Selecting from films that contain potassium by ionisation energy

This section looks for a crystal among 9 films that contain potassium whose ionisation energy is 5.88 eV, within 0.10 eV. Candidates are calculated one after another with PBEsol in Quantum ESPRESSO. From earlier calculations, the candidates have the following values of the band gap.

| candidate | crystal structure | film | band gap (eV) |
|---|---|---|---|
| KCdSb(100) | P4/nmm | 9.6 Å | 0.416 |
| CsKS(110) | half-Heusler | 5.5 Å | 1.824 |
| KSbO3(11-20) | R-3 | 10.8 Å | 2.413 |
| KSbO2(001) | C2/c | 4.6 Å | 2.257 |
| KAuCl2(001) | – | 12 Å, Au at the surface | 0.674 |
| KH2N(100) | P4_2/ncm | 7.4 Å | 1.978 |
| KYF4(11-20) | R-3m | 7.9 Å | 6.489 |
| K2PtCl6(110) | Fm-3m | 3.4 Å | 2.263 |
| KMgSb(10-10) | P6_3mc | 4.2 Å | 0.891 |

The choice of candidates follows a pattern seen in earlier results for films that contain potassium: a larger band gap mostly comes with a higher ionisation energy. The search begins with KH2N(100), which gives 3.24 eV. Since the value is below the target, a candidate with a larger band gap is chosen: KYF4(11-20), at 6.489 eV. Its result is 7.65 eV. That is too high, so a crystal with a smaller band gap comes next: K2PtCl6(110), with 2.263 eV. It gives 6.76 eV. With the result too high, KSbO2(001) follows, having a smaller band gap of 2.257 eV. It gives 4.54 eV. No crystal was found. The search rule, together with the values computed so far, places the wanted band gap between 2.257 eV and 2.263 eV. None of the candidates not yet computed lies in this window. For reference, the nearest result was that of K2PtCl6(110): 6.76 eV.